**MgSnPb3S5 (I4mm): the density as a function of the biaxial strain in the (100) plane**

The aim is to find the biaxial strain in the (100) plane at which MgSnPb3S5 (I4mm) has a density of 5.995 g/cm³, to within 0.010 g/cm³. Each run uses SevenNet-l3i5 in SevenNet 0.13.0. The accessible settings are limited to 0, +1, +2 and +3 %.

A first calculation at 0 % yields 6.073 g/cm³. So far the result is too high. It is known that stretching a crystal usually lowers its density. The search therefore moves to +2 %, which gives 5.921 g/cm³. A straight line through the last two runs reaches the target at about +1.0 %. The nearest available setting is +1 %, which gives 5.998 g/cm³. The target was 5.995 g/cm³. This result is within the tolerance, so no further run is needed.